The target is a lattice parameter a of 3.9570 Å for Sr2TiSnO6 (P4/mmm), within 0.0030 Å. The corresponding pressure is located by a sequence of PBEsol calculations in VASP. Runs can be performed at 0, 2, 4 and 8 GPa and at no other settings.

The search begins at 0 GPa, where the value is 3.9889 Å.

The current value is too high. It is known that pressure usually shortens the lattice parameters. The search therefore moves to 4 GPa, which yields 3.9590 Å. Since this is within the tolerance, the search terminates here, having required two runs.